Target: a Fermi velocity of 6.18 ×10⁵ m/s for SrGa2 (P6/mmm), within 0.01 ×10⁵ m/s. The setting to vary is the strain along [1-100] under uniaxial stress. All runs use r2SCAN in VASP. Only -4.5, -3, -1.5 and 0 % can be used. Other settings are not available for runs.

At 0 %, the first calculation gives 6.09 ×10⁵ m/s. The first run used the setting at one end of the range. Its value was too low. Only settings on one side remain. The next run uses -3 %. It gives 6.22 ×10⁵ m/s. The last two runs suggest, on a straight line, a setting of about -2.1 %. The nearest available one is -1.5 %. At -1.5 %, the value is 6.17 ×10⁵ m/s. The target is met. The search ends here, after three runs.